Net spin moment per atom among crystals of space group P4/mmm

We look for a crystal with a net spin moment per atom of 2.275 μB, allowing 0.080 μB. There are 11 candidates, all crystals of space group P4/mmm. The calculations use r2SCAN+rVV10 in VASP 6.6.1, one candidate at a time. The structures come from an earlier relaxation with PBEsol.

Each candidate has a known density of states near the Fermi level from earlier calculations. See the table.

```
candidate,DOS within 0.2 eV of the Fermi level (states/eV per atom)
HfTi2PbO6,0.44
Fe2CoPt5,0.46
Ti3Ag5,0.54
Ca2TiFeO6,0.25
Zn2CoAu,0.44
Sr2NbRuO6,0.18
Fe2CoNi5,0.38
Mn2CoPd,0.35
La2AlFeO6,0.24
BaTi3O6,0.27
Fe5Co4Ni,0.63
```

Among crystals of space group P4/mmm, earlier results link density of states near the Fermi level and net spin moment per atom. A higher density of states near the Fermi level mostly means a larger net spin moment per atom. We pick candidates on that basis. Start with HfTi2PbO6. The result is 0.191 μB. Below the target. The next candidate, Fe5Co4Ni, has a higher density of states near the Fermi level of 0.63 states/eV per atom. It gives 2.276 μB. This meets the target. Fe5Co4Ni has 2.276 μB.